This search varies the biaxial strain in the (010) plane for Ti2NiPtSi2 (Pmn2_1). The target is an in-plane stress of −5.85 GPa, give or take 0.50 GPa. The calculations use PBEsol in VASP. Runs are possible only at -1.5, -0.75, +0.75 and +1.5 %.

We start at −0.75 %. The result is −2.83 GPa. The current value is too high. The next setting follows from physics, because more stretching needs more tensile stress. We choose −1.5 %. It yields −5.79 GPa. This falls within the tolerance of the target value, −5.85 GPa. The search ends after two runs.